**Search over pressure for a target volume per atom of TiSi2 (Fddd)**

This search looks for the pressure that gives TiSi2 (Fddd) a volume per atom of 13.88 Å³ ± 0.05 Å³. The runs are made with r2SCAN in VASP. Results can be obtained at 0, 2.5, 5 and 7.5 GPa only.

A first calculation at 0 GPa yields 13.99 Å³.

So far the value is too high. It is known that pressure lowers the volume per atom. This points to 2.5 GPa as the next setting. The result is 13.76 Å³. The results for 0 GPa and 2.5 GPa lie on either side of 13.88 Å³. These are neighbouring settings. Neither falls within the tolerance. The closer result comes from 0 GPa: 13.99 Å³. A straight line between them would reach 13.88 Å³ near 1.2 GPa.